At which pressure does the lattice parameter c of TaSiSnC (Pmm2) reach 7.282 Å, give or take 0.006 Å? Calculations with PBE in VASP can answer that. The choice is limited to the settings that can actually be calculated, namely 0, 5, 10 and 20 GPa.

A first calculation at 0 GPa yields 7.344 Å. The value so far is too high. Since pressure usually shortens the lattice parameters, the next setting to try is 10 GPa, which gives 7.281 Å. This is close enough to the target of 7.282 Å, and the search stops. If we interpolate between the runs, exactly 7.282 Å falls at about 9.84 GPa.